Biaxial strain in the (001) plane needed for the target in-plane stress of TiS3 (P2_1/m)

We look for the biaxial strain in the (001) plane at which TiS3 (P2_1/m) has an in-plane stress of 2.25 GPa, within 0.20 GPa. All runs use PBE+D3(BJ) in VASP 6.6.1. Calculations can be run at -1.5, -0.75, +0.75 and +1.5 % and at no other settings.

The first run, at +0.75 %, gives 1.17 GPa. It is known that more stretching needs more tensile stress. With the value too low, the next setting is +1.5 %, and it gives 2.25 GPa. This is within tolerance of the target, so the search ends.